Screening crystals that contain aluminium by band gap

We calculate the band gap of 11 crystals that contain aluminium one by one with PBE0@PBE in GPAW 26.7.0 until one reaches 4.2 eV within 0.1 eV. We relax the crystal structures with PBE before these calculations. For every candidate, the mean atomic mass is known in advance. The table lists it.

```
candidate            mean atomic mass (u)
Al2Ga3As4P (Cm)                      59.4
Al2BN3 (Cmc2_1)                      17.8
AlH3 (R-3c)                           7.5
AlGaWO6 (P-42_1m)                    41.8
Y4AlInN6 (Pmmn)                      48.5
Al4SbAs2P (Pmm2)                     51.3
Al3BiAs2O12 (C2)                     35.1
Zn3AlGa2In3O12 (Cm)                  42.8
Al2GaP3 (I-4m2)                      36.1
Al3InO6 (R3)                         29.2
Al4BiAs3O12 (R3m)                    36.7
```

The choice follows a trend from earlier results for crystals that contain aluminium: where the mean atomic mass is higher, the band gap is mostly smaller.

First we calculate Y4AlInN6 and obtain 2.8 eV.

To bring the value up, we take Al3BiAs2O12, a crystal with a lower mean atomic mass of 35.1 u. The result is 4.2 eV.

This is the crystal in question, and the search ends after two runs.